Target: a minimum direct gap of 0.797 eV for Al2PN (P3m1), within 0.050 eV, set by thickness of a film with (11-20) faces. Runs use PBE in the unnamed code. Runs can be performed at 5.2, 8.7, 12.2 and 15.7 Å and at no other setting.

The first run, at 8.7 Å, gives 1.110 eV.

Too high. One run gives no direction, so a second is made at 15.7 Å: 0.528 eV.

The results at 8.7 Å and 15.7 Å bracket the target. A run at 12.2 Å, between them, gives 0.768 eV.

The result is within the tolerance, so the search stops here, after three runs.